To find a crystal with a minimum direct gap of 1.74 eV (tolerance 0.08 eV) among 15 crystals of space group Cm, we calculated candidates individually with PBEsol in VASP.

The volume per atom of each candidate, known from earlier calculations, is listed in the following table.

```
candidate,volume per atom (Å³)
La4SeS3O4,19.2
Cd4Te3Se,32.7
Al3B3P2N4,10.7
ZnCdSi2O6,9.6
Al2Ga3Sb3As2,26.3
Sc5GaInN7,11.2
ScGaBN3,10.1
B6AsN5,7.0
Al5InAs2P4,22.0
Ta2BiPS4O4,18.9
Mn2CuBiSe4,23.9
Sc5GaIn2N8,11.3
Sc2GaBiO6,11.8
ScGa2In3P6,23.6
Al3In2P4N,19.8
```

Earlier results for crystals of space group Cm show that those with a larger volume per atom mostly have a smaller minimum direct gap, and this trend guided the choice of candidates.

For Cd4Te3Se, the first candidate, the calculated minimum direct gap is 0.42 eV.

The result falls short of the target. Moving to a smaller volume per atom, we calculated Ta2BiPS4O4 (18.9 Å³) and obtained 2.30 eV.

Assuming a linear relation between the last two points, the target corresponds to a volume per atom of roughly 23.0 Å³. Among the candidates left, ScGa2In3P6 is closest at 23.6 Å³, and it yields 0.95 eV.

From the last two results, a straight line meets the target at a volume per atom of roughly 20.8 Å³. Among those left, Al3In2P4N is nearest with 19.8 Å³, and its result is 0.71 eV.

For Al3In2P4N, the value departs from the target despite the rule of thumb, showing that the volume per atom is not all that matters. We proceeded with the search. Next, La4SeS3O4 was chosen for its smaller volume per atom of 19.2 Å³, since the previous value was too low. It yields 1.69 eV.

The search among crystals stopped here, with the sought crystal identified after five runs.